At which biaxial strain in the (100) plane does RbAuSe (Cmcm) reach a density of 6.06 g/cm³, within 0.01 g/cm³? We determine this by PBEsol calculations with VASP. No settings other than 0, +0.8, +1.6 and +2.4 % can be used for a run.

The first run, at 0 %, gives 6.26 g/cm³.

Known from physics: stretching a crystal usually lowers its density. With the current value too high, the search moves to +1.6 % and obtains 6.06 g/cm³.

This lies within the tolerance around the target of 6.06 g/cm³, so the search ends after two runs.